The biaxial strain in the (001) plane at which the strain normal to the plane of Pt2SiGe (Pmn2_1) reaches -1.384 % within 0.300 % is sought. It is determined by PBE calculations with VASP 6.6.1. The settings available for runs are limited to -3, -1.5, +1.5 and +3 %.

A first run is made at -1.5 %, giving 1.559 %. It is known that a crystal that is stretched in a plane usually gets thinner across it. With the current value too high, +1.5 % was therefore chosen next, and -1.491 % was obtained. The target of -1.384 % is thus met within the tolerance, and the search is concluded after two runs. From interpolation between the runs, about +1.39 % would give exactly -1.384 %.